**Picking one of the crystals that contain zinc to match a volume per atom**

Among 14 crystals that contain zinc, I searched for a volume per atom of 11.73 Å³ within 0.90 Å³, running SevenNet-0+D3(BJ) in SevenNet for one candidate at a time. The table lists the candidates and their mean atomic mass, which is known in advance.

| candidate | structure | mean atomic mass (u) |
|---|---|---|
| ZnCd2HgTe4 | Cm | 125 |
| ZnCd3SeS3 | P1 | 72 |
| Sr2ZnBiP | P2_1/m | 96 |
| ZnS | wurtzite | 49 |
| MgZnCdTe3 | P3m1 | 97 |
| MgZnGe2O6 | R3 | 33 |
| Zn2CdHgTe2Se2 | Cmm2 | 107 |
| MgZnCl4 | C2/m | 39 |
| ZnIn2Se4 | I-4 | 87 |
| Mg2ZnCdSeS3 | Cm | 50 |
| ZnP2 | P2_1/c | 42 |
| ZnCdTe2 | Cm | 108 |
| ZnBe3SeO3 | Pm | 27 |
| Mg4ZnCdO6 | P2/m | 31 |

For crystals that contain zinc, previous results show a trend: higher mean atomic mass, mostly larger volume per atom. The choice of candidates follows it.

First candidate: MgZnCl4, with a volume per atom of 21.93 Å³.

That is above target. Next is ZnBe3SeO3, with a lower mean atomic mass of 27 u. Result: 11.11 Å³.

That is close enough to 11.73 Å³ to be within the tolerance, so this crystal is the one sought.